**Searching crystals of three elements for a target density**

Using GFN1-xTB in tblite, candidates from 13 crystals of three elements are calculated one after the other until one has a density within 0.2 g/cm³ of 8.5 g/cm³. Already available for every candidate is the mean atomic mass, listed here.

| candidate | mean atomic mass (u) |
|---|---|
| Ga5As4N (R3m) | 66 |
| Ti2CN (P-3m1) | 30 |
| In8AsP7 (Fmm2) | 76 |
| Ga3As2P (Cm) | 65 |
| CdPb3Se4 (R-3m) | 131 |
| ZrSi6C7 (I-4m2) | 25 |
| Si4GeSn3 (Cm) | 68 |
| GaAlAs2 (P4/mmm) | 62 |
| AlGa7As8 (Cm) | 70 |
| B7SbP8 (P-6m2) | 28 |
| AlGa2P3 (C222_1) | 43 |
| Ti3CN2 (P2_1/m) | 31 |
| W2SeS3 (Cm) | 90 |

Earlier results for crystals of three elements show that those with a higher mean atomic mass mostly have a higher density. This guides the choice among the candidates.

Starting with Ga3As2P, the result is 4.6 g/cm³. Too low. Next is CdPb3Se4, which has a higher mean atomic mass (131 u), giving 8.5 g/cm³. That matches the target within tolerance, and the search ends with this crystal.